Which share of P replaced by As gives AlB2SbP2 (P3m1) a lattice parameter b of 3.6596 Å within 0.0050 Å? Runs with PBEsol in the unnamed code answer this. Only the settings 0, 25, 50, 75 and 100 % are available for runs.

Starting at 25 %, the result is 3.6103 Å. The result is too low, but a single run does not give the direction. At 75 %: 3.6622 Å. The search is complete after two runs, as this result lies within tolerance.